Calculations with r2SCAN+D3(BJ), run in VASP, are made one candidate at a time to find which of 14 crystals that contain boron reaches a minimum direct gap of 9.66 eV, within 0.20 eV.

The candidates and their known values of the mean atomic mass are given below.

```
candidate	structure	mean atomic mass (u)
AlB7N8	Cm	13
LiGeBO4	I-4	22
InBP2	P-4m2	47
InBN2	Pmm2	38
BAs	R-3m	43
BN	zinc blende	12
Al2BP3	P3m1	26
GaB7N8	Imm2	16
Al2InBP4	P3m1	38
AlB3AsN3	Pmm2	22
InBPN	R3m	43
AlB3P4	Pmm2	23
B6AsN5	P-6m2	17
GaBN2	P-6m2	27
```

Earlier results indicate that, for crystals that contain boron, the minimum direct gap is mostly smaller where the mean atomic mass is higher. The choice of candidates follows this pattern.

The first candidate is BAs, and its minimum direct gap comes out as 2.37 eV. This is too low, so a crystal with a lower mean atomic mass is tried next: BN, whose mean atomic mass is 12 u. It gives 9.57 eV. That matches the target of 9.66 eV, so this is the crystal that was sought.